The aim is an in-plane stress of 0.6 GPa (tolerance 0.1 GPa) for Li6BiP (P-6m2), to be reached by adjusting the biaxial strain in the (0001) plane. All runs are carried out with GPAW at the PBE level. The available settings are restricted to -1.5, -0.75, +0.75 and +1.5 %.

The initial run is carried out at -0.75 % and gives -0.7 GPa. A value that is too low has been obtained up to this point. Given that more stretching needs more tensile stress, the next run is made at +0.75 %. The result is 0.7 GPa. Agreement with the target within the tolerance is reached, and the search is closed, two runs having been made. Interpolation between the calculated points places exactly 0.6 GPa at roughly +0.643 %.